At which biaxial strain in the (10-10) plane does the maximum zone-centre phonon frequency without LO shift of Al2SbP (R3m) reach 427.32 cm⁻¹, to within 0.70 cm⁻¹? Calculations with PBEsol in VASP 6.6.1 can answer that. Not every setting is open to calculation. Runs can be carried out at -1.5, -1, -0.5 and 0 % only.

To begin with, a calculation at 0 % yields 413.68 cm⁻¹. A shortfall at the very edge of the range tells us where not to look. The search therefore continues on the one remaining side with -1 %, which returns 422.56 cm⁻¹. By a linear estimate from the last two runs, the target lies near -1.54 %. The run at -1.5 %, the nearest setting available, gives 426.85 cm⁻¹. This lands close enough to the target of 427.32 cm⁻¹, and the search stops there.